## Finding a crystal with the wanted elastic constant C12 among crystals with the Heusler structure

Goal: find which of 12 crystals with the Heusler structure comes to an elastic constant C12 of 170.82 GPa, within 3.00 GPa. I ran PBEsol in Quantum ESPRESSO, one candidate after another. I collected the volume per atom of the candidates from earlier calculations in this table:

```
candidate  volume per atom (Å³)
LiPd2Si                  12.689
CuPd2Sn                  15.114
TiTaNb2                  17.213
Ni2AgSn                  14.078
YAlAg2                   19.114
V2ReW                    13.828
TiTaCu2                  14.236
NbAlRu2                  14.344
TiV2W                    14.311
Li2MgIn                  18.195
HfInCu2                  15.658
ScInCu2                  15.688
```

In earlier results for crystals with the Heusler structure, the elastic constant C12 is mostly lower when the volume per atom is larger. This trend guides the choice.

The search starts at YAlAg2, whose elastic constant C12 is 85.56 GPa.

Since the result is below the target, I picked HfInCu2, with a smaller volume per atom of 15.658 Å³. Its result is 119.63 GPa.

That is too low, so next is a crystal with a smaller volume per atom: V2ReW, with 13.828 Å³. It gives 183.99 GPa.

The linear estimate from the last two points gives a volume per atom of about 14.202 Å³. Of the remaining crystals, TiTaCu2 comes closest at 14.236 Å³, with 172.89 GPa.

This is the crystal I was looking for, so the search ends here.